**Searching among crystals of space group P4/mmm for a given formation energy**

Which of 9 crystals of space group P4/mmm has a formation energy of -1.343 eV/atom, within 0.040 eV/atom? To find out, the formation energy is calculated with PBEsol in GPAW for one candidate at a time.

For every candidate the mean atomic mass is known in advance. The values are given below.

| candidate | mean atomic mass (u) |
|---|---|
| ZnPb3Te3Se | 143.6 |
| MgCuO2 | 30.0 |
| CoSi2 | 38.4 |
| TaVN2 | 65.0 |
| Al4Ni3Rh | 48.4 |
| Ba2MnCoO6 | 48.5 |
| Ti2NbRu3 | 82.0 |
| ZrZn2Ga | 72.9 |
| ZnFe2Pd | 70.9 |

Among crystals of space group P4/mmm, a higher mean atomic mass has mostly gone together with a higher formation energy in earlier results, and the search makes use of this.

The search starts with Al4Ni3Rh. Its formation energy is -0.761 eV/atom. This is too high, so a crystal with a lower mean atomic mass comes next: MgCuO2, with 30.0 u. It gives -1.317 eV/atom. Here the target of -1.343 eV/atom is met, and the crystal in question has been found after two runs.